# Screening crystals that contain indium for a wanted density

Among 15 crystals that contain indium, the goal is a density of 9.070 g/cm³, within 0.200 g/cm³. Candidates are calculated individually with PBEsol using VASP. For each candidate, the known mean atomic mass is given in the following table.

```
candidate    structure  mean atomic mass (u)
In2NiAg2Au        P3m1                116.84
InAg              R-3m                111.34
LiIn             Fd-3m                 60.88
Al4GaIn5P10         Pm                 53.07
In2SiSnO7           Cm                 44.40
InCd3             Immm                113.01
In4Au4Sn3Sb         Pm                143.75
Sc6Al3InN10         Pm                 30.28
Zn2GaIn3O8        R-3m                 48.07
AlInFe2Co4      P4/nmm                 61.15
InFeO3             R3m                 43.73
In2AgSn2          Fmm2                114.99
YSc5InN7            Cm                 37.61
InTe         rock salt                121.21
Ga2InSbAs2        Imm2                 87.64
```

Earlier results show that, for crystals that contain indium, those with a higher mean atomic mass mostly have a higher density. The choice of candidates follows this.

The first candidate is In4Au4Sn3Sb, with a density of 9.873 g/cm³. The value is above the target. A crystal with a lower mean atomic mass is needed, so I took In2NiAg2Au (mean atomic mass of 116.84 u), and it gives 11.399 g/cm³. With In2NiAg2Au the value went the wrong way, contrary to the expected trend. The mean atomic mass clearly does not determine everything. Since the result is too high, I moved to a crystal with a lower mean atomic mass, namely Ga2InSbAs2 (87.64 u), which gives 5.532 g/cm³. Fitting a straight line to the last two results suggests a mean atomic mass of about 105.25 u. Among the remaining candidates, InAg (111.34 u) is nearest, and it gives 9.207 g/cm³. This crystal matches the target within tolerance, which ends the search.